### Search among films that contain zinc for a target band gap

Among 10 films that contain zinc, one with a band gap of 1.98 eV, within 0.10 eV, was sought. Each candidate was calculated in turn with PBEsol in the unnamed plane-wave code.

The mean nearest-neighbour distance of each candidate was known from earlier calculations and is listed below.

| candidate | crystal structure | film | mean nearest-neighbour distance (Å) |
|---|---|---|---|
| ZnCd2Hg2S5(010) | Cm | 8.1 Å | 2.396 |
| ZnCuAgPt(110) | – | 9 Å, Ag at the surface | 2.595 |
| ZnSe(11-20) | R3m | 4.0 Å | 2.361 |
| ZnS(11-20) | R3m | 7.6 Å | 2.260 |
| SrCaZn4P4(010) | C2/m | 4.0 Å | 2.445 |
| ZnHgTeSe(11-20) | P3m1 | 6.4 Å | 2.520 |
| Mg3Zn3Sn2(0001) | – | 10 Å, Zn at the surface | 2.867 |
| Zn2Al21Ag5(11-20) | – | 10 Å, Zn at the surface | 2.719 |
| SrZnO2(010) | Pnma | 5.0 Å | 1.993 |
| TiZnO3(0001) | R-3 | 13.8 Å | 1.889 |

Earlier results for films that contain zinc showed that those with a larger mean nearest-neighbour distance mostly had a smaller band gap. This guided the choice of candidates.

ZnCuAgPt(110) was taken as the first candidate. Its band gap was 0.00 eV.

The result was below the target, and the next candidate was chosen with a smaller mean nearest-neighbour distance. This was SrZnO2(010) (1.993 Å), which gave 1.19 eV.

This was too low, so a crystal with a smaller mean nearest-neighbour distance came next: TiZnO3(0001), with a mean nearest-neighbour distance of 1.889 Å. It gave 3.12 eV.

The search ended without a match. Based on the results obtained and the rule that guided the search, the wanted crystal was expected to have a mean nearest-neighbour distance between 1.889 Å and 1.993 Å, but none of the untried candidates fell in that range. The closest result was that of SrZnO2(010), at 1.19 eV.